**TiN (rock salt): finding the biaxial strain in the (001) plane that gives the wanted maximum zone-centre phonon frequency without LO shift**

Goal: a maximum zone-centre phonon frequency without LO shift of 649.33 cm⁻¹ for TiN (rock salt), within 8.00 cm⁻¹, by adjusting the biaxial strain in the (001) plane. Calculations: LDA, GPAW 26.7.0. The only settings available for runs are -4.5, -3, -1.5 and 0 %.

I began with 0 % and got 551.62 cm⁻¹. Since the starting setting was already an extreme one and the result was too low, I could only move in one direction. The next run, with -3 %, gives 651.11 cm⁻¹. The target of 649.33 cm⁻¹ is met within the tolerance, and the search stops. If I interpolate between runs, the setting for exactly 649.33 cm⁻¹ is about -2.95 %.